This section determines the pressure at which SiC (R3m) has a density of 3.295 g/cm³, to within 0.006 g/cm³, using EDIP calculations in LAMMPS 22 Jul 2025. Only a fixed set of settings could be run, namely 0, 2, 4, 6 and 8 GPa.

I began at 0 GPa, which gave 3.208 g/cm³. The last result was too low, and because pressure raises the density, the following run used 2 GPa. It returned 3.236 g/cm³. A linear estimate from the last two results puts the target near 6.2 GPa. I used the closest available setting, 6 GPa, which gave 3.294 g/cm³. With this value inside the tolerance, I ended the search, having made three runs.

The table below collects each of these runs in chronological order.

| pressure (GPa) | density (g/cm³) |
|---|---|
| 0 | 3.208 |
| 2 | 3.236 |
| 6 | 3.294 |